## Target band gap for MgH2 (CdCl2 type): a search over isotropic strain

At which isotropic strain does the band gap of MgH2 (CdCl2 type) reach 2.79 eV, within 0.02 eV? I answer this with PBE+D3(BJ) calculations in the unnamed code. Runs are available at -5.78, -4.26, -1.33, 0 and +1.7 % and at no other settings.

I start at 0 % and obtain 2.74 eV. The value falls short of the target. With only one run I cannot tell which way to go, so I try -1.33 %, which gives 2.70 eV. Drawing a straight line through the last two results puts the target near +1.7 %. At +1.7 %, the nearest setting, I obtain 2.80 eV. The value is close enough to 2.79 eV, so I end the search after three runs.